Which of 14 crystals that contain oxygen reaches an elastic constant C11 of 305.82 GPa, within 10.00 GPa? We answer by computing candidates in turn with SevenNet-0 in SevenNet 0.13.0.

Known values of the formation energy, from earlier calculations, are listed for each candidate in the table.

```
candidate,structure,formation energy (eV/atom)
HfGeSO2,P4/mmm,-1.7127
TiNbO4,I4_1/a,-2.6913
Zr2NO,R-3m,-1.9772
BaSnO3,cubic perovskite,-2.2278
GdLuO3,P3m1,-3.5452
BaTaO3,cubic perovskite,-2.9136
MgZn2CdO4,P3m1,-1.6277
KMg4AsO3,P-6m2,-1.6879
MgScGaO4,R3m,-2.7294
Hf2GeO6,P-3m1,-2.6780
CdSnO3,R-3,-1.4733
CsKPbH6O6,R3,-1.2042
LaAlO3,R-3c,-3.3441
Na2SeO,P31m,-0.9716
```

Among crystals that contain oxygen, those with a higher formation energy mostly have a lower elastic constant C11, according to earlier results. The search uses this trend.

The first candidate is KMg4AsO3. Its elastic constant C11 comes out as 122.45 GPa. The result is too low. We therefore pick a crystal with a lower formation energy: BaTaO3, at -2.9136 eV/atom. It gives 312.51 GPa. The target, 305.82 GPa, is thus met by this crystal. In total the search took two runs.